In this example, runs with PET-OMAD-S+D3(BJ) in UPET are made at different settings of biaxial strain in the (001) plane until the volume per atom of MgAl2O4 (spinel) lies within 0.020 Å³ of 9.243 Å³. For this question, the available settings are -4.5, -3, -1.5 and 0 % only.

We begin at -4.5 %, which yields 8.973 Å³.

The value so far is too low. Since stretching a crystal usually gives it more volume, the next setting is -1.5 %, which gives 9.238 Å³.

The target is reached within the tolerance after two runs, and the search ends here.